**Tuning the density of CoRh (WC type) through the biaxial strain in the (11-20) plane**

Using PBEsol in the unnamed plane-wave code, we seek the biaxial strain in the (11-20) plane for which the density of CoRh (WC type) comes to 10.70 g/cm³, allowing a tolerance of 0.01 g/cm³. Runs were possible at 0, +0.5, +1 and +1.5 % and at no other settings, which limits the question to these points.

A first calculation at 0 % gives 10.92 g/cm³.

The value so far was too high. Because stretching a crystal usually lowers its density, the next run used +1 %, which gave 10.78 g/cm³.

Drawing a straight line through the last two results places the target near +1.57 %. The run at +1.5 %, the nearest possible setting, gives 10.70 g/cm³.

That is close enough to the target of 10.70 g/cm³, and the search is complete after three runs.